At which pressure does GaB3As2N2 (Pmm2) reach a lattice parameter b of 6.0993 Å, to within 0.0400 Å? This is settled by rev-vdW-DF2 calculations run in Quantum ESPRESSO. Runs can be done at 0, 2, 4 and 8 GPa only.

At 4 GPa, the first calculation returns 5.9144 Å. Current result is too low, and pressure usually shortens the lattice parameters. That points to 2 GPa, which comes out at 6.1034 Å. Close enough to 6.0993 Å. Done after two runs. An exact 6.0993 Å would lie at roughly 2.04 GPa, by interpolation between the runs.